Calculations with PBEsol in VASP are used to find which of 16 silver-doped crystals has a substitution energy of 1.5 eV, within 0.1 eV. They are made for one candidate at a time.

For each candidate, the distance to the site's neighbours is already known from previous calculations, and the table below gathers them.

```
candidate   crystal structure                                                               defect  mean distance to neighbours (Å)
LiYCu4                  F-43m                                           Ag-doped, cell of 24 atoms                           2.5820
RbCdF3       cubic perovskite                                           Ag-doped, cell of 35 atoms                           2.2086
Mg4AlSb                  R-3m                                           Ag-doped, cell of 24 atoms                           3.0954
In3Au2Sb                  R3m                                           Ag-doped, cell of 24 atoms                           2.8763
CdSnP2                    R3m                                           Ag-doped, cell of 28 atoms                           2.4142
Li7Mg                   P-6m2                                           Ag-doped, cell of 48 atoms                           2.9117
Mg4GaBi                  R-3m                                           Ag-doped, cell of 24 atoms                           3.0196
Na3BiO4                  P2/c                                           Ag-doped, cell of 32 atoms                           2.4471
CdTe              zinc blende                                           Ag-doped, cell of 32 atoms                           2.7310
Al2Ru                  I4/mmm  Ag-doped, −0.5% biaxial strain in the (001) plane, cell of 27 atoms                           2.8076
In2Au2SnSb               Pmm2                                           Ag-doped, cell of 24 atoms                           3.1004
Mg3AsP                   Pmm2                                           Ag-doped, cell of 30 atoms                           2.6858
Ni2Si                    Pnma                                           Ag-doped, cell of 24 atoms                           2.6042
Al2Cu               CdI2 type                                           Ag-doped, cell of 27 atoms                           2.7513
SiGeO4                 C222_1                                           Ag-doped, cell of 24 atoms                           1.9501
Lu2MgS4                spinel                                           Ag-doped, cell of 28 atoms                           2.4851
```

Among silver-doped crystals, a larger distance to the site's neighbours has mostly gone together with a lower substitution energy in earlier results, and the search makes use of this. For Ag-doped Na3BiO4, the first candidate, the calculation gives a substitution energy of 2.8 eV. Too high. Following the rule of thumb, we choose Ag-doped Ni2Si, whose distance to the site's neighbours of 2.6042 Å is larger, and find 1.9 eV. A linear estimate from the last two results places the target near a distance to the site's neighbours of 2.6740 Å. The closest candidate left is Ag-doped Mg3AsP, with 2.6858 Å. It yields 1.5 eV. At 1.5 eV, Ag-doped Mg3AsP meets the target of 1.5 eV, so the search is complete.